Using VASP 6.6.1 at the PBE level, I search for the biaxial strain in the (001) plane that brings the density of CdS (zinc blende) to 4.625 g/cm³, with a tolerance of 0.005 g/cm³. The settings available to me were -3, -2, -1 and 0 %, and I have no results in between.

The initial run at 0 % gives a value of 4.597 g/cm³. At this point my result was too low. It is known that stretching a crystal usually lowers its density, so the next setting I chose was -2 %, and it yielded 4.657 g/cm³. From a linear estimate based on the last two runs, I expect the target near -0.9 %. I run the closest available setting, -1 %, and obtain 4.625 g/cm³. The result agrees with 4.625 g/cm³ within the tolerance, which concluded the search. In total I made three runs.